This section identifies a crystal among 12 crystals that contain mercury whose minimum direct gap equals 1.13 eV within 0.03 eV. Each candidate is calculated in turn with LDA in GPAW. All calculations use structures that we first relax with PBE. The following table gives the known mean atomic mass of each candidate.

| candidate | structure | mean atomic mass (u) |
|---|---|---|
| ZnHg2Te3 | C2 | 142 |
| CaHgSnSe3 | P-6 | 99 |
| ZnCd4HgS6 | Cm | 76 |
| Ga2HgTe4 | I-4 | 121 |
| GaInHgTe4 | I-4 | 128 |
| CaHgPbSe3 | P-6 | 114 |
| Be3HgS4 | P3m1 | 44 |
| ZnHgF4 | I4_1/amd | 57 |
| TiHgN2 | P3m1 | 69 |
| BeCdHgTe3 | P3m1 | 117 |
| Cd3HgS4 | P3m1 | 83 |
| Mg3HgS4 | P3m1 | 50 |

The choice of candidates follows a trend seen in earlier results for crystals that contain mercury. In these, a higher mean atomic mass usually comes with a smaller minimum direct gap.

1. The first candidate is GaInHgTe4, whose minimum direct gap comes out at 0.46 eV.
2. The result lies below the target, which points to TiHgN2 with its lower mean atomic mass of 69 u. It yields 1.13 eV.

This makes it the crystal sought, and the search stops here.